Using PBE in Quantum ESPRESSO, I searched for the biaxial strain in the (001) plane that gives Ba2ZrTiO6 (P4/mmm) a volume per atom of 14.46 Å³, within 0.03 Å³. Only the settings -1, 0, +1 and +2 % can be calculated here.

At -1 %, the first result is 13.90 Å³. So far the result is too low, and stretching a crystal usually gives it more volume. I therefore tried 0 % next and got 14.09 Å³. From a straight line through the last two points, the target should lie at about +1.9 %. The closest setting I can use is +2 %, and it gives 14.48 Å³. That is close enough to the target of 14.46 Å³, and the search ends here.

Here is the complete set of runs, in the sequence in which I performed them.

```
strain (%)  volume per atom (Å³)
-1                         13.90
0                          14.09
2                          14.48
```